Among 11 crystals of space group P4/nmm, one with a mean nearest-neighbour distance of 2.596 Å, within 0.030 Å, was sought. The mean nearest-neighbour distance was calculated for one candidate at a time with VASP at the rVV10 level.

The following table lists the candidates together with their known mean atomic mass.

```
candidate,mean atomic mass (u)
GeSnO2,56
SnO,67
ZrCu,77
Mn2Sb,77
NiO,37
GePbO2,78
CdSnO2,66
HfSiS,80
GeO,44
ZrIn,103
PbO,112
```

The selection is guided by earlier results for crystals of space group P4/nmm, in which a higher mean atomic mass mostly went with a larger mean nearest-neighbour distance. A first calculation for GePbO2 gave 2.242 Å. Since the last result was too low, a candidate with a higher mean atomic mass was taken. For ZrIn (103 u), 3.041 Å was obtained. A linear estimate from the last two results indicated a mean atomic mass of about 89 u. The nearest remaining candidate, HfSiS (80 u), yielded 2.623 Å. The target of 2.596 Å is thus met within the tolerance, and the search is concluded after three runs.